# Finding the pressure that gives Rh2S3 (R-3c) a chosen lattice parameter c

We want to find the pressure at which Rh2S3 (R-3c) has a lattice parameter c of 15.79 Å, with a tolerance of 0.01 Å. To do this, we run PBE calculations in VASP 6.6.1 at several settings. The available settings are 0, 1.5, 3 and 6 GPa. Any answer therefore has to be one of these values.

Our first calculation is at 0 GPa. The result is 15.87 Å.

The result so far is too high. Since pressure usually shortens the lattice parameters, the next setting should lie on the side that corrects this, so we ran 3 GPa, which gave 15.72 Å.

From a linear estimate based on the last two runs, about 1.6 GPa should reach the target. The closest setting available is 1.5 GPa, giving 15.79 Å.

That is close enough to the target of 15.79 Å, and no further runs were needed. In total the search took three runs.